Search over pressure for a chosen mean nearest-neighbour distance of TaWMo2Si8 (Cmm2)

Target: a mean nearest-neighbour distance of 2.6045 Å for TaWMo2Si8 (Cmm2), within 0.0010 Å. Calculations with r2SCAN+rVV10 in VASP search over pressure. Runs can be made at 0, 1.5, 3 and 6 GPa and at no other settings.

Starting at 0 GPa gives 2.6096 Å. Because pressure usually brings the atoms closer together, a value that is too high points to 1.5 GPa. That setting gives 2.6046 Å. This is within tolerance of the target, 2.6045 Å, and the search ends after two runs.